## Matching the volume per atom of MgS (rock salt) to a target value through the strain along [001] under uniaxial stress

For MgS (rock salt), the strain along [001] under uniaxial stress giving a volume per atom of 17.82 Å³ (within 0.01 Å³) is determined by a series of SevenNet-l3i5 runs in SevenNet. No settings other than -1.5, -1, -0.5 and 0 % were considered in the runs.

Starting at 0 %, a value of 17.86 Å³ is obtained. The result is too high, and stretching a crystal usually gives it more volume. The next setting is therefore -1 %, for which 17.78 Å³ is obtained. A linear estimate from the last two runs places the target at about -0.50 %, so the nearest available setting, -0.5 %, is used. It gives 17.82 Å³. With this, the tolerance is satisfied. In total, three runs were made.